### Si2GeC (R3m): thickness of a film with (11-20) faces required for a target surface energy

At which thickness of a film with (11-20) faces does the surface energy of Si2GeC (R3m) come to 0.587 J/m², within 0.010 J/m²? This is determined with PBEsol in VASP. The accessible settings are limited to 5, 6.7, 8.4 and 10 Å.

The first run, at 5 Å, gives 0.836 J/m².

The first run, at the limit of the available settings, gave too high a value. Only the settings on one side are left, and 8.4 Å is tried next: 0.660 J/m².

Right direction, but not far enough. The next run, at 10 Å, gives 0.586 J/m².

This meets the target within tolerance, which ends the search.